### Pressure required for a target band gap in Si3N4 (P6_3/m)

The question considered is which pressure brings the band gap of Si3N4 (P6_3/m) to 5.077 eV, with a tolerance of 0.006 eV. It is answered by r2SCAN calculations in the unnamed plane-wave code. Results exist for the settings 0, 3, 6 and 9 GPa only. Intermediate settings were not computed.

At 0 GPa, the initial calculation yields 4.990 eV. A value that is too low at the outermost setting leaves only one direction open. This was the outcome of the first run, and the search continued with 3 GPa, which gave 5.033 eV. From the last two points, a linear estimate puts the target at roughly 6.1 GPa. The nearest setting is 6 GPa, where the result is 5.073 eV. This is within the tolerance, and the search ends here.

A complete list of the runs described above follows, arranged in the order of execution.

```
pressure (GPa)  band gap (eV)
0                       4.990
3                       5.033
6                       5.073
```